### The pressure at which TiSnS4 (P3m1) attains a prescribed lattice parameter a

At which pressure does the lattice parameter a of TiSnS4 (P3m1) come to 3.501 Å, within a tolerance of 0.001 Å? Calculations with PBE+D3(BJ), carried out in GPAW, are used to answer this. Runs were possible at 0, 0.5, 1, 1.5 and 2 GPa only, and the discussion below is confined to these settings.

Beginning at 0 GPa, the first run returns 3.530 Å. At 1 GPa, the calculation gives 3.515 Å. This setting was selected because the preceding value was too high and because pressure usually shortens the lattice parameters. A linear estimate based on the last two runs places the target near 1.93 GPa. The closest setting that can be used is 2 GPa, and there the result is 3.502 Å. This lies within the tolerance, and the search therefore ends after three runs.